Our question is this: which strain along [111] under uniaxial stress brings the band gap of MgO (rock salt) to 4.34 eV, to within 0.01 eV? To find out, we run calculations with PBEsol in SIESTA 5.4.2. One practical point before we go on: calculations can be done only at 0, +0.75, +1.5 and +2.25 %.

Our first run is at +1.5 %. It gives 4.26 eV. Too low. To see which way the value moves, we need a second run, this time at +2.25 %. It gives 4.18 eV.

If we draw a straight line through the last two results, it hits the target at about +0.75 %. We run the nearest available setting, +0.75 %, and get 4.34 eV. This result is within the tolerance, and we are done after three runs.

The table below lists every run described above, in the order in which it was made.

```
strain (%)  band gap (eV)
1.5                  4.26
2.25                 4.18
0.75                 4.34
```